Screening crystals of two elements for a chosen effective hole mass

Among 9 crystals of two elements, we are looking for one with an effective hole mass of 0.295 mₑ, within 0.050 mₑ. We compute the effective hole mass for one crystal after another, using PBE in PySCF.

The table below lists the band gap for each candidate, taken from earlier calculations.

<table>
<tr><th>candidate</th><th>band gap (eV)</th></tr>
<tr><td>Si7Ge5 (P3m1)</td><td>0.5</td></tr>
<tr><td>RbBr (rock salt)</td><td>4.1</td></tr>
<tr><td>BP (zinc blende)</td><td>1.3</td></tr>
<tr><td>InP (zinc blende)</td><td>0.4</td></tr>
<tr><td>Si5Ge (Pmma)</td><td>0.6</td></tr>
<tr><td>KBr (rock salt)</td><td>4.3</td></tr>
<tr><td>SiC (zinc blende)</td><td>1.4</td></tr>
<tr><td>Si3Ge2 (C2/m)</td><td>0.6</td></tr>
<tr><td>AlP (zinc blende)</td><td>1.7</td></tr>
</table>

We can use a trend from earlier results: among crystals of two elements, the band gap and the effective hole mass mostly rise together. So when the effective hole mass should be larger, we pick a candidate whose band gap is larger. Our first choice is RbBr, and we get 1.533 mₑ. The result exceeds the target. The next choice, Si3Ge2, has a smaller band gap of 0.6 eV and gives 0.162 mₑ. This is below the target. The next crystal is SiC, whose band gap of 1.4 eV is larger. It gives 0.501 mₑ. The result exceeds the target, so a smaller band gap is needed. BP has 1.3 eV and gives 0.284 mₑ. So this crystal is the one we wanted, and we are done.